The question in this section is which of 10 crystals that contain oxygen has a volume per atom of 12.874 Å³, to within 0.400 Å³. The volume per atom was calculated one candidate at a time with vdW-DF-cx in SIESTA. The mean atomic mass was already available for all the candidates and is listed below.

```
candidate  structure  mean atomic mass (u)
SnSiO4          Cmmm                    35
CuSn3O4         P4mm                    60
ZrHfO4         P-4m2                    56
PbO           P4/nmm                   112
Mg4SiSnO8      F-43m                    27
SiGeO4        P2_1/c                    27
ZnCoO2         P-6m2                    39
Bi2Se2O       P4/nmm                   118
AlInO2        P4/mmm                    43
NaNbO3           R3c                    33
```

In earlier results for crystals that contain oxygen, the mean atomic mass and the volume per atom mostly rise together, with a higher mean atomic mass going with a larger volume per atom, and this guided the choice.

For the first candidate, CuSn3O4, the volume per atom is 16.358 Å³. As this is too high, a crystal with a lower mean atomic mass was needed, and SnSiO4, at 35 u, gives 10.236 Å³. Based on a straight line through the last two results, the mean atomic mass needed is about 46 u. The closest remaining candidate is AlInO2 (43 u), giving 14.249 Å³. The last two results give a linear estimate of about 40 u for the mean atomic mass. Among those left, ZnCoO2 comes nearest at 39 u, and its result is 11.095 Å³. The closest result obtained was 14.249 Å³, for AlInO2. According to the trend in the results and the guiding rule, a mean atomic mass between 39 u and 43 u would be needed, but no candidate left to try had a value in that range, and so the search was brought to an end at this point.